The aim is a minimum optical phonon frequency of 35.07 cm⁻¹, within 3.00 cm⁻¹, among 13 crystals that contain phosphorus. Each candidate gets its own r2SCAN calculation in the unnamed code. Already available for every candidate is the mean atomic mass, listed here.

\begin{tabular}{lrr}
\hline
candidate & structure & mean atomic mass (u) \\
\hline
B4AsP3 & R3m & 26.39 \\
CuSiP2 & I-42d & 38.39 \\
AuP2 & P2\_1/c & 86.31 \\
CuP2 & P2\_1/c & 41.83 \\
GaIn5P6 & P3m1 & 69.14 \\
ZnSiP2 & I-42d & 38.85 \\
AlIn3P4 & P-43m & 61.92 \\
ScPO4 & I4\_1/amd & 23.32 \\
AgP2 & P2\_1/c & 56.61 \\
Cd2SiSnP4 & I-4 & 61.94 \\
LuPO4 & I4\_1/amd & 44.99 \\
Ga4AsP3 & R3m & 55.84 \\
ZnSnP2 & I-42d & 61.51 \\
\hline
\end{tabular}

Within crystals that contain phosphorus, earlier results mostly pair a higher mean atomic mass with a lower minimum optical phonon frequency. The selection follows this.

First candidate: AgP2, with a minimum optical phonon frequency of 53.08 cm⁻¹.

Above target, so the next pick is GaIn5P6, whose mean atomic mass, 69.14 u, is higher. Result: 36.34 cm⁻¹.

Close enough to 35.07 cm⁻¹. This crystal is the one, found after two runs.